Which of the crystals that contain cobalt has the wanted formation energy

Below, 16 crystals that contain cobalt are examined one at a time until one has a formation energy within 0.03 eV/atom of -0.52 eV/atom. Each formation energy is calculated with PBEsol in VASP 6.6.1.

We already have the mean nearest-neighbour distance of every candidate from earlier calculations. These values are:

| candidate | structure | mean nearest-neighbour distance (Å) |
|---|---|---|
| CoRuSi2 | P4/mmm | 2.4339 |
| Ti4Fe3Co | Im-3m | 2.5271 |
| LiCo4Bi2P | P4/mmm | 2.3632 |
| CoPd4PtSi2Ge | Pm | 2.4298 |
| CoNi2Ge6 | Immm | 2.4297 |
| FeCo2 | P-3m1 | 2.4434 |
| CdCoO3 | cubic perovskite | 2.0057 |
| Mn2GaCo4Ge | R-3m | 2.4284 |
| MnAlCoNi | P4mm | 2.4561 |
| Fe3Co3Ni5Pt | Pm | 2.4329 |
| Fe9CoPd2 | P4/mmm | 2.4737 |
| CoSi | Pmmn | 2.3221 |
| Fe2Co5Ni3 | P3m1 | 2.4343 |
| CoPd | P-3m1 | 2.4902 |
| CoPt | CsCl type | 2.5696 |
| Co7Ni2 | P-31m | 2.4321 |

We rely on a trend seen in earlier results for crystals that contain cobalt. Those with a larger mean nearest-neighbour distance mostly have a higher formation energy.

Starting with Fe2Co5Ni3, we obtain 0.04 eV/atom.

Since the result exceeds the target, the next choice is LiCo4Bi2P, whose mean nearest-neighbour distance of 2.3632 Å is smaller. It yields -0.10 eV/atom.

The result lies above the target, so the search moves to a smaller mean nearest-neighbour distance. CoSi, at 2.3221 Å, gives -0.53 eV/atom.

The result for CoSi is -0.53 eV/atom, which meets the target of -0.52 eV/atom after three runs.